**Screening crystals that contain caesium for a target effective electron mass**

Target: an effective electron mass of 0.22 mₑ, within 0.01 mₑ. Candidates: 10 crystals that contain caesium. Method: PBE+D3 in CP2K, one candidate per run. The table lists the minimum direct gap of each candidate, taken from earlier calculations.

\begin{tabular}{lrr}
\hline
candidate & structure & minimum direct gap (eV) \\
\hline
CsCdF3 & cubic perovskite & 4.2 \\
Cs3HI2 & P4/mmm & 3.0 \\
CsCdBr3 & cubic perovskite & 1.1 \\
Cs2ClF & R-3m & 4.8 \\
Cs2BaPbI6 & P4/mmm & 1.8 \\
Cs2AgSbBr6 & Fm-3m & 1.9 \\
CsPbI3 & cubic perovskite & 1.1 \\
Cs2BaPbCl6 & P4/mmm & 2.7 \\
CsGeI3 & cubic perovskite & 0.4 \\
Cs2BaPbBr6 & P4/mmm & 2.3 \\
\hline
\end{tabular}

For crystals that contain caesium, minimum direct gap and effective electron mass mostly rise together in earlier results. A larger minimum direct gap therefore suggests a larger effective electron mass.

A first calculation, for Cs2AgSbBr6, gives 0.27 mₑ. Too high, so a crystal with a smaller minimum direct gap is tried: CsCdBr3, at 1.1 eV, which gives 0.15 mₑ. A straight line through the last two results puts the target at a minimum direct gap of about 1.6 eV. Of the remaining candidates, Cs2BaPbI6 comes nearest, at 1.8 eV. It gives 0.22 mₑ. The tolerance is met. The search is complete after three runs.